Runs with LDA in SIESTA are used to pin down the biaxial strain in its plane at which the maximum zone-centre phonon frequency without LO shift of NbSe2 (single layer) equals 289.3 cm⁻¹, to within 0.5 cm⁻¹. Worth bearing in mind that runs are limited to -0.5, 0, +0.5 and +1 %.

Starting at 0 %, the result is 295.3 cm⁻¹. As the value is too high and a single run gives no direction, the next run is at -0.5 %. It comes out at 298.2 cm⁻¹. By a linear estimate the target sits at about +1.03 %, so the next run is at the nearest available setting, +1 %. Result: 289.0 cm⁻¹. Inside the tolerance, so no further runs are needed. Three runs in all.

Table of runs below, listed in the order they were carried out.

<table>
<tr><th>strain (%)</th><th>max. phonon at Γ, no LO shift (cm⁻¹)</th></tr>
<tr><td>0</td><td>295.3</td></tr>
<tr><td>-0.5</td><td>298.2</td></tr>
<tr><td>1</td><td>289.0</td></tr>
</table>